Finding a desired Young's modulus among crystals that contain copper

This search covers 11 crystals that contain copper. We seek a Young's modulus of 122.5 GPa within 7.0 GPa. Each candidate is calculated in turn with MACE-MPA-0 in MACE. Earlier calculations provide the following values of volume per atom.

```json
[
  {"candidate": "CdCuGeO4 (Pmc2_1)", "volume per atom (Å³)": 11.535},
  {"candidate": "CoNiCu2 (R-3m)", "volume per atom (Å³)": 11.363},
  {"candidate": "LiCuAg6O4 (I222)", "volume per atom (Å³)": 14.745},
  {"candidate": "AlGaCu2O4 (P-3m1)", "volume per atom (Å³)": 10.862},
  {"candidate": "Cu5PtSn6 (C2/m)", "volume per atom (Å³)": 19.660},
  {"candidate": "Mn2ZnIn8Cu (P422)", "volume per atom (Å³)": 21.063},
  {"candidate": "Ni3Cu3Sb2 (P-4m2)", "volume per atom (Å³)": 13.726},
  {"candidate": "Co3Ni4Cu (P3m1)", "volume per atom (Å³)": 11.058},
  {"candidate": "Al6Co2NiCuRh2 (Pmm2)", "volume per atom (Å³)": 12.600},
  {"candidate": "MgAl4CuO8 (F-43m)", "volume per atom (Å³)": 9.757},
  {"candidate": "Mg2ScCuS4 (I-42m)", "volume per atom (Å³)": 22.322}
]
```

In earlier results for crystals that contain copper, a lower Young's modulus mostly comes with a larger volume per atom. Candidates are chosen with this in mind.

First, Al6Co2NiCuRh2: the Young's modulus is 207.9 GPa. Too high, so a crystal with a larger volume per atom is tried: Cu5PtSn6, at 19.660 Å³, which gives 66.9 GPa. Since this is too low, a crystal with a smaller volume per atom is taken next: LiCuAg6O4, with a volume per atom of 14.745 Å³, which gives 53.5 GPa. LiCuAg6O4 breaks the rule of thumb. Its result lies further from the target. Other factors besides volume per atom matter. The search continues. Since the value is too low, we try Ni3Cu3Sb2. Its volume per atom of 13.726 Å³ is smaller. The result is 120.4 GPa. It meets the target within the tolerance. The search ends after four runs.